## Screening crystals of space group P2/m that contain nitrogen for a target value of density

Which of 17 crystals of space group P2/m that contain nitrogen has a density of 6.93 g/cm³, within 0.20 g/cm³? Calculations with PET-OMat-S in UPET answer this, one candidate at a time. The table below lists the mean atomic mass, already known, for each of the candidates.

```
candidate   mean atomic mass (u)
NaScZn4N4                     39
TiCrMo2N4                     43
ZrHfCr2N4                     54
HfTi5N6                       42
ZrHfTi2N4                     53
HfTi2TaN4                     64
Sc2AlGa3N6                    34
Hf3Ti5N8                      55
Ti8CN3                        36
ZrTi2CrN4                     37
Zr2Hf3TiN6                    71
HfTi2VN4                      48
GaAlN2                        31
Sc6AlInN8                     33
Y4Sc3InN8                     45
YScGaInN4                     47
HfTi2NbN4                     53
```

The candidates are chosen with a rule drawn from earlier results for crystals of space group P2/m that contain nitrogen, in which those with a higher mean atomic mass have mostly shown a higher density.

The search starts with ZrTi2CrN4, and the result is 6.07 g/cm³. Since the result falls short of the target, we turn to a higher mean atomic mass and take HfTi5N6, with 42 u, which gives 6.94 g/cm³. With this value inside the tolerance, the crystal in question has been found.